For NiPdSi2 (P2_1), the pressure is sought at which the mean nearest-neighbour distance comes to 2.4012 Å, within 0.0020 Å. Each run is a calculation with PET-OMat-S in UPET. The set of settings at which calculations were possible is limited to 0, 4, 8 and 12 GPa.

The first calculation, at 4 GPa, gives 2.4193 Å. Given that the present result is too high, and given that pressure usually brings the atoms closer together, the appropriate next setting is 8 GPa. It gives 2.4021 Å. The result is therefore within the tolerance, and the search concludes.